**Search for a target band gap among crystals of two elements**

Out of 11 crystals of two elements, the search looks for one with a band gap of 0.99 eV ± 0.20 eV. Each candidate is calculated in turn with HSEsol in the unnamed plane-wave code. Before the present calculations, each structure was relaxed with PBEsol.

Listed below is the mean atomic mass of each candidate, which is known beforehand.

| candidate | mean atomic mass (u) |
|---|---|
| SiO2 (Pbcn) | 20.0 |
| AlAu2 (I4/mcm) | 140.3 |
| Si3As4 (P31c) | 54.8 |
| DyBi (rock salt) | 185.7 |
| SiGe (wurtzite) | 50.4 |
| LaBi (rock salt) | 173.9 |
| Sn3N4 (Fd-3m) | 58.9 |
| CdS (wurtzite) | 72.2 |
| Ag2F3 (R-3c) | 54.5 |
| Gd2O3 (Ia-3) | 72.5 |
| TiO2 (Pbcn) | 26.6 |

The search draws on a tendency seen in earlier results for crystals of two elements, where those with a higher mean atomic mass mostly have a smaller band gap.

The search starts with Ag2F3, which gives 0.00 eV. Too low, so the search moves to a lower mean atomic mass. TiO2, with 26.6 u, gives 4.17 eV. A linear estimate from the last two results places the target near a mean atomic mass of 47.9 u. The closest remaining candidate is SiGe, at 50.4 u, which yields 0.90 eV. This value lies within the tolerance, which identifies the crystal sought. The search stops after three runs.